Searching crystals that contain silver for a target minimum direct gap

One at a time, 10 crystals that contain silver are calculated with HSE06@PBE in GPAW 26.7.0 until one gives a minimum direct gap of 1.65 eV within 0.10 eV. Crystal structures were relaxed beforehand with PBE.

Each candidate's mean atomic mass, available beforehand, is tabulated below.

```
candidate   structure  mean atomic mass (u)
Ag3IBr2         P-3m1                 101.7
HfAg2WS6           R3                  77.0
LaAgO2           R-3m                  69.7
TaNbAg2O6          R3                  58.6
NaAgO          I4/mmm                  49.0
Na3Ag2F5         Immm                  38.0
LiAgSO4          P6_3                  30.1
Ag2SnPbSe4        I-4                 107.2
NaAg2SbS4       I-42m                  61.1
KAgPdBr4         Pmmm                  81.9
```

Within crystals that contain silver, previous results link a higher mean atomic mass mostly to a smaller minimum direct gap. The next candidate is chosen with this in mind.

The first candidate, Na3Ag2F5, gives a minimum direct gap of 3.29 eV. Next is LaAgO2, whose mean atomic mass of 69.7 u is higher. Its result is 4.43 eV. This departure for LaAgO2 shows that mean atomic mass does not fully determine the outcome. We continue with the remaining candidates. A higher mean atomic mass is needed, and Ag3IBr2 (101.7 u) is calculated next, returning 1.84 eV. Linear estimation from the latest pair suggests a mean atomic mass near 104.0 u, so Ag2SnPbSe4 (107.2 u) is next, yielding 1.69 eV. This identifies the crystal sought, which concludes the search.